# Searching crystals that contain platinum for a chosen elastic constant C44

Goal: among 13 crystals that contain platinum, find one whose elastic constant C44 is 102 GPa within 3 GPa. Method: EAM calculations in LAMMPS 22 Jul 2025, one candidate after another. Earlier calculations give the volume per atom of each candidate, as listed below.

| candidate | structure | volume per atom (Å³) |
|---|---|---|
| CuAgPt2 | Heusler | 14.39 |
| Cu4Pt | R-3m | 12.25 |
| Fe2Co5Pt3 | P3m1 | 12.54 |
| Ni2PdPt | I-4m2 | 12.78 |
| CoPt | WC type | 12.69 |
| AlCuPt | half-Heusler | 15.33 |
| Ni9PdPt2 | P4/mmm | 11.62 |
| AlCu2Pt | R3m | 12.82 |
| Fe2Pd9Pt | P4/mmm | 14.22 |
| CoNiCuPt | P4mm | 11.96 |
| Fe4Ni3Pt | I4/mmm | 11.44 |
| FeCoNiPt | P4/mmm | 11.86 |
| Co2PdPt | P4/mmm | 12.99 |

Earlier results for crystals that contain platinum show that those with a larger volume per atom mostly have a lower elastic constant C44. This rule guides the choice of the next candidate.

The first calculation is for CoNiCuPt and gives 93 GPa.

To raise the result, we choose a smaller volume per atom. The candidate Ni9PdPt2 (11.62 Å³) gives 101 GPa.

The result lies within the tolerance around the target, which makes this crystal the answer to the search.